At which biaxial strain in the (100) plane the density of ZrS (P4/nmm) reaches 5.74 g/cm³, within 0.01 g/cm³, is determined below by a series of PBE calculations in VASP 6.6.1. The available runs are restricted to the settings -1, 0, +1 and +2 %.

Starting at 0 %, the calculation returns 5.68 g/cm³.

It is known that stretching a crystal usually lowers its density. With the present value too low, the appropriate next setting is -1 %, and it gives 5.74 g/cm³.

With this result the target of 5.74 g/cm³ is met within the tolerance, and the search ends.